**Control of the density of LiScCoH5 (P4/nmm) through the biaxial strain in the (001) plane**

This section determines the biaxial strain in the (001) plane at which LiScCoH5 (P4/nmm) has a density of 2.816 g/cm³, to within 0.010 g/cm³, using PBE calculations in VASP. I could run the calculations only at the following settings: -3, -1.5, 0, +1.5 and +3 %.

A first run at 0 % resulted in 2.879 g/cm³. It is known that stretching a crystal usually lowers its density. Because the current value was too high, this pointed to +3 % as the next setting, and the run there gave 2.745 g/cm³.

A linear estimate from the last two results puts the target near +1.4 %. I used the closest available setting, +1.5 %, which gave 2.811 g/cm³. This falls within the tolerance, and the search was complete.